This search determines the pressure that brings the density of ScTlO2 (R-3m) to 10.79 g/cm³ (tolerance 0.10 g/cm³). Each run is a PBEsol calculation in the unnamed plane-wave code. Runs are available only at -2, -1, 0, 1.8, 4.2, 9, 18, 30, 45 and 60 GPa.

The search starts at 0 GPa, where the value is 8.18 g/cm³. The current value is too low, and pressure raises the density. This points to 9 GPa as the next setting. It gives 8.76 g/cm³. From the last two runs, a straight line places the target at roughly 40.5 GPa, so the nearest available setting, 45 GPa, is run next and gives 10.32 g/cm³. The last two results, joined by a straight line, point to about 55.8 GPa. We run the nearest available setting, 60 GPa, and obtain 10.82 g/cm³. The result matches the target of 10.79 g/cm³ within the tolerance, so the search stops after four runs.